Finding the pressure that gives GaNi2Cu2Ag3 (Pmmm) a chosen density

We want to know at which pressure the density of GaNi2Cu2Ag3 (Pmmm) comes to 10.10 g/cm³, allowing a deviation of 0.04 g/cm³. Calculations with PBE in VASP give the answer. Calculations are available at 0, 3, 6, 9 and 12 GPa and at no other settings.

As a starting point, we take 0 GPa. The result is 9.33 g/cm³.

At this point the value is too low. It is known that pressure raises the density, so the search moves to 3 GPa. The result there is 9.55 g/cm³.

Since the last step fell short of the target, we go on to 9 GPa. The result is 9.93 g/cm³.

Following a straight line through the last two points, the target should lie near 11.7 GPa. So the next run is at 12 GPa, the closest setting, and gives 10.10 g/cm³.

With this result close enough to 10.10 g/cm³, the search ends after four runs.